### Finding the biaxial strain in the (001) plane at which CoSi2 (fluorite) reaches a wanted strain normal to the plane

We look for the biaxial strain in the (001) plane at which CoSi2 (fluorite) has a strain normal to the plane of −3.326 % (to within 0.400 %), using PBE in VASP. Runs can be performed at -3, -1.5, +1.5 and +3 %, but not at any intermediate setting.

A first run at −1.5 % gives 1.990 %.

Given that a crystal that is stretched in a plane usually gets thinner across it, we step from a result that is too high to +3 %. There we find −3.240 %.

The result falls within the tolerance, and no further runs are needed.